At which pressure does InF3 (R-3c) have a band gap of 5.26 eV, within 0.01 eV? Calculations with r2SCAN in VASP 6.6.1 provide the answer. The calculations can only be run at the following settings: 0, 5, 10 and 15 GPa.

We start at 0 GPa and obtain 5.07 eV.

Since the first run, made at the end of the range, gave a value that was too low, every setting that could raise it lies on the same side. We take 10 GPa next and find 5.18 eV.

A straight line through the last two runs reaches the target at about 17.3 GPa. The nearest setting available is 15 GPa, which gives 5.26 eV.

This result is close enough to the target of 5.26 eV, and the search stops after three runs.